Using CHGNet 0.3.0 in the chgnet package, we search for the biaxial strain in the (001) plane at which the in-plane stress of CsPbCl3 (cubic perovskite) lies within 0.050 GPa of -0.275 GPa. The setting cannot be varied freely here, because results can be obtained at -1, -0.5, +0.5 and +1 % and at no other values.

The first run, at +0.5 %, gives 0.241 GPa. So far the value is too high. Since more stretching needs more tensile stress, the next setting should lie on the side that corrects this, and we therefore try -1 %, which gives -0.456 GPa. A straight line through the last two runs reaches the target at about -0.61 %. The nearest available setting is -0.5 %, and it gives -0.262 GPa. This is within the tolerance of the target, so the search ends here.